We seek the pressure at which TaPb2BiO6 (P4/mmm) attains a lattice parameter c of 8.418 Å, within 0.009 Å, using r2SCAN calculations in VASP 6.6.1. Calculations are, however, available only at 0, 3, 6 and 9 GPa, so the answer must be drawn from these settings alone.

A first calculation at 0 GPa produces 8.478 Å. 3 GPa is the setting taken next. The reasoning is straightforward: the value is at present too high, and pressure usually shortens the lattice parameters. At 3 GPa the calculation gives 8.413 Å. The target of 8.418 Å is thereby met to within the tolerance, and the search stops here. The runs, interpolated, suggest that 8.418 Å itself corresponds to approximately 2.77 GPa.